This record asks which of 12 crystals of space group P4/mmm that contain arsenic has a mean nearest-neighbour distance of 2.6283 Å, to within 0.0200 Å. The mean nearest-neighbour distance is calculated for one candidate at a time with PET-OMAD-S in UPET.

For reference, the mean atomic mass of every candidate is given below.

```
candidate   mean atomic mass (u)
Y2BiAs                     115.4
Ga5Sb4As                    91.1
LiAsSe2                     60.0
Li6AsP                      18.4
LuAl2InAs4                  80.4
Sc2AsP                      49.0
GaInB2As4                   63.2
ScAl2InAs4                  64.2
Y2AsP                       70.9
In5Sb4As                   113.6
Al5Sb4As                    69.7
Zn4InAs3                    75.1
```

For crystals of space group P4/mmm that contain arsenic, earlier results link a higher mean atomic mass to a larger mean nearest-neighbour distance in most cases, so candidates were chosen with this in mind.

First candidate: Y2BiAs, 3.0044 Å. To bring the value down, a candidate with a lower mean atomic mass is needed. GaInB2As4, whose mean atomic mass is 63.2 u, gives 2.4714 Å. Draw a straight line through the last two results. It reaches the target near a mean atomic mass of 78.6 u. The closest remaining candidate is LuAl2InAs4 (80.4 u), and it gives 2.7238 Å. On a linear estimate the target corresponds to a mean atomic mass of about 73.9 u. Among those left, Zn4InAs3 lies closest with 75.1 u. Its result is 2.6254 Å. That matches 2.6283 Å closely enough, so the search stops after four runs.